# Matching a set value of maximum instantaneous d-shell moment in a screen of crystals that contain cadmium

The aim was to identify, among 8 crystals that contain cadmium, a crystal whose maximum instantaneous d-shell moment equals 3.31 μB to within 0.08 μB. Calculations at the PBEsol+DMFT level were run with w2dynamics for one candidate at a time. The crystal structures had been relaxed beforehand with r2SCAN. DMFT describes the paramagnet at 600 K.

Values of maximum lasting d-shell moment from earlier calculations are collected below for all candidates.

```
candidate     structure  max. lasting moment of a d shell (μB)
Mn2CdReGe2         Cccm                                    3.1
CdTiO3              R3c                                    0.1
Mn3CdGe2         P6/mmm                                    2.9
CdCo2Si          P4/mmm                                    0.2
VCdO3            I4/mcm                                    0.5
Mn3Cd2Re3Ge4       Cmmm                                    3.1
MnAlCdAgO4          I-4                                    4.8
ZnCd2Co6Si3        Cmmm                                    0.2
```

The selection is guided by earlier results for crystals that contain cadmium, in which a larger maximum lasting d-shell moment mostly went with a larger maximum instantaneous d-shell moment. The first candidate was Mn3CdGe2, for which a maximum instantaneous d-shell moment of 3.15 μB was obtained. The value falls short of the target. Accordingly, Mn2CdReGe2, whose maximum lasting d-shell moment is larger at 3.1 μB, was calculated next and yielded 3.35 μB. This crystal meets the tolerance and is recorded as the result of the search, which required two runs.